We searched 14 crystals that contain indium for one with a minimum direct gap of 1.7 eV, within 0.1 eV. Each candidate was calculated in turn with SCAN in GPAW. Before these calculations, the structures were relaxed with r2SCAN+D3(BJ).

Below, the candidates are listed with their known mean atomic mass.

| candidate | structure | mean atomic mass (u) |
|---|---|---|
| In2SeS | Cm | 85.2 |
| Ga2In6Te3Se5 | Pm | 100.4 |
| Ga3InTe4 | P3m1 | 104.3 |
| GaInS2 | P6_3mc | 62.2 |
| ScInTe3 | P3m1 | 108.5 |
| ScInS3 | P3m1 | 51.2 |
| GaInS2 | R3m | 62.2 |
| InTe | P-6m2 | 121.2 |
| InB5N6 | P-62m | 21.1 |
| GaIn3Te4 | Pm | 115.6 |
| Ga3InSe4 | P3m1 | 80.0 |
| Ga2In2SeS3 | Cm | 68.0 |
| Ga3InS4 | P3m1 | 56.5 |
| GaIn3Se4 | Pm | 91.3 |

For crystals that contain indium, earlier results show that the minimum direct gap is mostly smaller where the mean atomic mass is higher. The search made use of this. The first calculation, for GaInS2 (R3m), gives 1.4 eV. The result falls short of the target. ScInS3, with its lower mean atomic mass of 51.2 u, gives 2.0 eV. A straight line through the last two results points to a mean atomic mass near 56.7 u. The nearest candidate left is Ga3InS4 (56.5 u), and it gives 1.7 eV. With 1.7 eV, Ga3InS4 meets the target. This took three runs.